### A prescribed minimum direct gap for Hf2GeSnO8 (Cmmm) and the biaxial strain in the (010) plane required to reach it

The aim is to find the biaxial strain in the (010) plane that brings the minimum direct gap of Hf2GeSnO8 (Cmmm) to 2.178 eV, within 0.030 eV. This is done by a sequence of calculations with PBEsol in VASP 6.6.1. The settings open to calculation are restricted to -1.5, -0.75, 0, +0.75 and +1.5 %.

At 0 %, the first run yields 1.935 eV. Because the value is too low and the direction of the required change is not yet known, a second calculation is performed at +1.5 %. The result is 1.665 eV. If the last two runs are joined by a straight line, the target is reached at about -1.35 %. The nearest setting that can be used is -1.5 %, where the value is 2.181 eV. Since this falls within the tolerance, the search is complete, three runs having been made.